## Control of the volume per atom of Ni2CuSn (Ama2) by way of the biaxial strain in the (001) plane

This search looks for the biaxial strain in the (001) plane at which the volume per atom of Ni2CuSn (Ama2) equals 12.95 Å³, with a tolerance of 0.01 Å³. The calculations are done with PBEsol in VASP. Only the settings -0.5, 0, +0.5 and +1 % can be computed.

At 0 %, the starting point, the result is 12.82 Å³. It is established that stretching a crystal usually gives it more volume. With the value so far too low, the search continues at +0.5 %. The result is 12.89 Å³.

A straight line through the last two runs reaches the target at about +0.93 %. The nearest available setting is +1 %, which gives 12.95 Å³. With the target at 12.95 Å³, the result falls within the tolerance. The search therefore stops.